Which of 10 crystals of four elements has an effective hole mass of 0.9 mₑ, within 0.1 mₑ? Effective hole mass is calculated for one candidate at a time with LDA in VASP. All structures had been relaxed beforehand using PBE.

The table lists the band gap of every candidate, taken from earlier calculations.

```
candidate   structure  band gap (eV)
BaHfAl2O6         R32          2.983
Li2TaAsO6         R-3          2.546
TaSi2BiO8       I-4m2          1.633
HfSiN2O            Cm          2.921
ZrHfSi2O8        Cmm2          2.730
Li2TaNbSe6         R3          0.325
Zn2Cd3HgS6       P3m1          0.497
LiGaAsI           R3m          0.557
La5Y3H8O8       P-4m2          2.301
CaTi2SnO6      P4/mmm          1.524
```

In earlier results for crystals of four elements, band gap and effective hole mass mostly rise together: a larger band gap means a larger effective hole mass. This informs which candidate is tried. HfSiN2O is calculated first. Result: 1.4 mₑ. Above target. A candidate with a smaller band gap is taken: La5Y3H8O8, band gap = 2.301 eV, giving 0.9 mₑ. With 0.9 mₑ, La5Y3H8O8 meets the target of 0.9 mₑ after two runs.